## Films that contain gallium: screening by ionisation energy

Target: an ionisation energy of 6.49 eV ± 0.10 eV, sought among 10 films that contain gallium. Each candidate is a separate PBE0@PBE calculation in GPAW 26.7.0. Geometry relaxation was done separately with PBEsol, and the resulting structures were used as they stood. The table below lists the band gap of each candidate, taken from earlier calculations.

| candidate | crystal structure | film | band gap (eV) |
|---|---|---|---|
| GaP(110) | zinc blende | 7.7 Å | 2.5 |
| Al3GaO6(11-20) | R-3 | 4.8 Å | 5.4 |
| Al2GaAs2P(11-20) | P3m1 | 5.9 Å | 1.6 |
| Ga3As2P(11-20) | P3m1 | 9.9 Å | 2.1 |
| AlGa2As3(010) | Imm2 | 18.1 Å | 2.2 |
| Ga5In3As2N10(11-20) | – | 8 Å, As at the surface | 2.8 |
| GaPO4(100) | I-4 | 7.4 Å | 5.9 |
| Ga3AsP2(010) | Cm | 17.5 Å | 2.3 |
| Al2GaN3(110) | – | 9 Å, Ga at the surface | 2.2 |
| Al2GaP3(11-20) | P3m1 | 7.7 Å | 2.6 |

Among films that contain gallium, a larger band gap has mostly gone with a higher ionisation energy in earlier results. The search used this as a guide. The first candidate is Al2GaAs2P(11-20), with an ionisation energy of 6.12 eV. The value is below the target, so Ga3As2P(11-20) is chosen for its larger band gap of 2.1 eV. Its result is 5.81 eV. Contrary to the rule of thumb, Ga3As2P(11-20) ended up further from the target. Evidently band gap is not all that counts. The search goes on. With the result too low, the next choice is Al2GaP3(11-20), which has a larger band gap (2.6 eV). The calculation gives 6.43 eV. This crystal is therefore the one sought, and the search ends here.